### Finding the pressure that gives Mg2CdFeO4 (P4/mmm) the wanted lattice parameter a

Our goal here: a lattice parameter a of 3.9513 Å for Mg2CdFeO4 (P4/mmm), within 0.0040 Å, by choosing the right pressure. All runs are done with PBEsol in VASP. Runs can only be done at the following settings: 0, 2.5, 5, 7.5 and 10 GPa.

Our starting point is 0 GPa, with a result of 3.9914 Å.

We know that pressure usually shortens the lattice parameters. With the current value too high, that points towards 2.5 GPa, and the run there gives 3.9698 Å.

From the last two runs, a linear estimate puts the target at roughly 4.6 GPa. We run at 5 GPa, as close as we can get, and obtain 3.9518 Å.

The result lies within the tolerance, which completes the search.